**Screening sheets that contain zirconium for a target effective hole mass**

I search 9 sheets that contain zirconium for an effective hole mass of 0.43 mₑ, within 0.05 mₑ. Each candidate gets its own r2SCAN+D3(BJ) calculation in VASP 6.6.1.

Earlier calculations give the minimum direct gap for each candidate, listed below.

| candidate | form | minimum direct gap (eV) |
|---|---|---|
| ZrHfSn2S8 | 2 layers | 1.8 |
| ZrHf2Se6 | single layer | 1.0 |
| ZrHfS4 | single layer | 1.5 |
| ZrNCl | 2 layers | 2.5 |
| ZrSeS | 5 layers | 1.4 |
| ZrHfTiS6 | 2 layers | 1.4 |
| ZrS2 | 5 layers | 1.9 |
| ZrHf2TiBr4N4 | 2 layers | 1.5 |
| Zr2Se3S | single layer | 1.0 |

The choice follows a trend from earlier results for sheets that contain zirconium: a larger minimum direct gap mostly comes with a larger effective hole mass. The first candidate is ZrHfTiS6, with an effective hole mass of 0.25 mₑ. The result falls short, so a crystal with a larger minimum direct gap comes next. For ZrHfS4 (1.5 eV) I get 0.27 mₑ. Too low, so I move to a larger minimum direct gap. ZrHfSn2S8 has 1.8 eV and comes out at 0.43 mₑ. This meets the target 0.43 mₑ within the tolerance, and the search ends with this crystal.